Using r2SCAN in the unnamed code, runs at several settings of thickness of a film with (111) faces are made until the orbital moment of the most magnetic element of Co (fcc) lies within 0.0006 μB of 0.0758 μB. Only the following settings are available: 4, 6, 8 and 10 Å.

Run one is made at 4 Å and gives 0.0860 μB. Result of the first run: too high, at an extreme setting. That leaves the settings on one side only. Next: 8 Å, which gives 0.0755 μB. Since this lies within the tolerance of the target value, no further runs are needed.